Identifying, among crystals that contain zinc, a crystal with a specified maximum zone-centre phonon frequency without LO shift

The aim here is to identify, among 9 crystals that contain zinc, a crystal whose maximum zone-centre phonon frequency without LO shift equals 449.2 cm⁻¹ within 5.0 cm⁻¹. Candidates are calculated one after another with Stillinger-Weber in LAMMPS.

The candidates, together with their bulk moduli from earlier calculations, are listed below.

| candidate | structure | bulk modulus (GPa) |
|---|---|---|
| Zn4TeSe2S | Amm2 | 80 |
| Zn3Te2Se | P6_3mc | 69 |
| Zn3Hg3SeS5 | P3m1 | 81 |
| ZnHgSe2 | Pna2_1 | 58 |
| Zn4Te3Se | Pmm2 | 64 |
| Zn4CdTe2Se3 | R3m | 67 |
| Zn3Cd2Te3Se2 | Cm | 57 |
| Zn5Te3Se2 | I-4m2 | 70 |
| ZnCd2HgS4 | P-4m2 | 69 |

For crystals that contain zinc, earlier results suggest that a higher bulk modulus usually accompanies a higher maximum zone-centre phonon frequency without LO shift, and the candidates are chosen with this in mind.

Zn4CdTe2Se3 is calculated first and gives 320.0 cm⁻¹. To raise the result, the search moves to a higher bulk modulus, selecting Zn3Hg3SeS5 (81 GPa). The value obtained is 447.3 cm⁻¹. This crystal is therefore the one sought, and the search ends.